Among 10 crystals that contain arsenic, a crystal is sought whose mean nearest-neighbour distance is 2.2244 Å, within 0.0200 Å. Each candidate is calculated in turn with r2SCAN+rVV10, using the unnamed plane-wave code.

For all candidates the mean atomic mass is known in advance, as listed here.

| candidate | structure | mean atomic mass (u) |
|---|---|---|
| Ga4SbAsP2 | I-42m | 67 |
| SnAsBr | P3m1 | 91 |
| Lu2Bi2AsCl | P3m1 | 146 |
| GaInAs2 | Amm2 | 84 |
| Ga3B2As5 | R3m | 61 |
| PbAs2Te2Se2 | R-3m | 110 |
| Al2GaSbAs2 | P3m1 | 66 |
| AsPO4 | Pnma | 28 |
| AlInBiAs | R3m | 106 |
| Ga2AsP | R3m | 61 |

The choice is guided by earlier results for crystals that contain arsenic: in these, a higher mean atomic mass mostly accompanies a larger mean nearest-neighbour distance.

1. The search begins with Lu2Bi2AsCl. Its mean nearest-neighbour distance is calculated as 2.9311 Å.
2. The value lies above the target. The next candidate has a lower mean atomic mass: SnAsBr, at 91 u, which gives 2.7599 Å.
3. This is too high, so a crystal with a lower mean atomic mass is taken next: Ga3B2As5, whose mean atomic mass is 61 u. It gives 2.2313 Å.

The crystal therefore meets the requirement, and the search stops after three runs.